For Os (hcp), the pressure is adjusted until the calculated volume per atom lies within 0.010 Å³ of 13.776 Å³. All runs use PET-OMAD-S in UPET. Only the settings 0, 1.5, 3, 4.5 and 6 GPa can be computed.

A first calculation at 0 GPa returns 13.875 Å³.
The current result is too high, and pressure lowers the volume per atom. The search therefore moves to 1.5 GPa. Result: 13.823 Å³.
Assuming a straight line through the last two results, the target lies near 2.9 GPa. The run is made at the closest available setting, 3 GPa, and gives 13.771 Å³.
The deviation from 13.776 Å³ is within the tolerance. The search is complete after three runs.